Which of 13 crystals that contain hafnium has a maximum zone-centre phonon frequency without LO shift of 215.88 cm⁻¹, within 20.00 cm⁻¹? To answer this, we calculate the maximum zone-centre phonon frequency without LO shift with r2SCAN+rVV10 in VASP, one candidate at a time. Each candidate's mean nearest-neighbour distance has been calculated before, and the values are summarised below.

| candidate | structure | mean nearest-neighbour distance (Å) |
|---|---|---|
| ZrHf2Se6 | P-31m | 2.67 |
| HfBrN | R-3m | 2.37 |
| HfSiS | P4/nmm | 2.59 |
| HfPtSe2S2 | Pm | 2.48 |
| ZrHfSeS3 | P3m1 | 2.57 |
| HfSeS | C2/m | 2.58 |
| ZrHfSe2S2 | Pm | 2.58 |
| HfTiPb2O6 | P4/mmm | 2.14 |
| HfSnSe2S2 | P2/m | 2.60 |
| Hf2TeSe2S | P3m1 | 2.66 |
| HfSe2 | CdI2 type | 2.67 |
| Hf3Se5S | P3m1 | 2.64 |
| HfSeS | P3m1 | 2.58 |

The choice is guided by earlier results for crystals that contain hafnium. In these, a larger mean nearest-neighbour distance mostly comes with a lower maximum zone-centre phonon frequency without LO shift. For the first candidate, HfSiS, the maximum zone-centre phonon frequency without LO shift is 367.14 cm⁻¹. This is above the target. A larger mean nearest-neighbour distance should help. ZrHf2Se6 has a mean nearest-neighbour distance of 2.67 Å, and its result is 233.72 cm⁻¹. With 233.72 cm⁻¹, ZrHf2Se6 reaches the target of 215.88 cm⁻¹, after two runs in all.